The question now is at which biaxial strain in the (001) plane the volume per atom of CrCo2CuO4 (C2/m) reaches 10.60 Å³, to within 0.01 Å³. I answer it with PET-OMat-S calculations in UPET. I can only run the calculation at -1, -0.5, 0, +0.5 and +1 %, so I will restrict the search to these settings.

To start, I take 0 % and get 10.54 Å³. The value so far is too low. Since stretching a crystal usually gives it more volume, I move to +1 %, which gives 10.65 Å³. The linear estimate from the last two runs is about +0.55 %. The nearest setting I can use is +0.5 %, and there I obtain 10.59 Å³. This is near enough to 10.60 Å³, and the search is finished.